**Finding the right biaxial strain in the (001) plane for a target band gap of SiO2 (P1)**

We want to find the biaxial strain in the (001) plane at which SiO2 (P1) has a band gap of 6.668 eV, to within 0.009 eV. The calculations use LDA in CP2K 2026.2. The crystal structures had been relaxed beforehand, using PBEsol. In this set of calculations, runs are possible at -1, -0.5, 0, +0.5 and +1 % and nowhere in between.

We start at 0 % and get 6.728 eV. The value is too high, and one run alone does not show the direction, so we add a run at −1 %. Result: 6.779 eV. From a linear estimate, the target should lie near +1.18 %. The closest setting available is +1 %, giving 6.652 eV. The target now lies between the results at 0 % and +1 %, so we try +0.5 %, which lies in between. It gives 6.695 eV. The results for the neighbouring settings +0.5 % and +1 % bracket 6.668 eV, but both fall outside the tolerance. The nearest is +1 %, at 6.652 eV. If we interpolate in a straight line, the target sits at about +0.81 %.